# Target lattice parameter b for Ga6As5P (Cm): search over the share of Ga replaced by In

The question is at which share of Ga replaced by In the lattice parameter b of Ga6As5P (Cm) reaches 12.694 Å, within 0.050 Å. It is answered by PBEsol calculations in VASP. No settings other than 0, 16.7, 50, 83.3 and 100 % are accessible for the runs.

The first run is made at 16.7 %, and 12.082 Å is obtained. This is too low, and with one run it is not yet known which way to go. A second run is made at 0 %, giving 11.926 Å. Linear estimation from the last two runs points to about 82 %, so 83.3 % is used as the nearest setting. This yields 12.709 Å. This result is accepted, as it falls within the tolerance of the target. The search required three runs.